Here, 14 crystals that contain aluminium are candidates, and the task is to find one whose band gap is 4.7 eV, within 0.2 eV. Band gap is calculated for each in turn with HSE06 in VASP. The table lists the mean atomic mass of each candidate, which is already known.

```
candidate,structure,mean atomic mass (u)
Al2TeSeS,Cc,58.5
AlAgTeSe,I2_12_12_1,85.4
AlPt3,Cu3Au type,153.1
ScAlGa2O6,C2/m,30.7
AlGaTeSeS,Cc,67.1
LaAlS3,R-3c,52.4
Na2AlBSe4,I-4,50.0
Al4GaAsP4,Cm,37.6
LaLuAl2O6,P4/mmm,46.4
Ba2TaAlO6,Fm-3m,57.9
Al5InAs6,P3m1,58.3
LiAlS2,I-42d,24.5
AlAs,NiAs type,51.0
Al3GaSb3P,R3m,68.4
```

Guiding the choice here is a trend from earlier results for crystals that contain aluminium, in which a higher mean atomic mass mostly comes with a smaller band gap.

Starting with Al3GaSb3P, the band gap comes out as 1.0 eV. Too low. Next comes LiAlS2, whose mean atomic mass is lower at 24.5 u, and it gives 4.6 eV. That value lies within the tolerance, and the search among crystals ends here after two runs.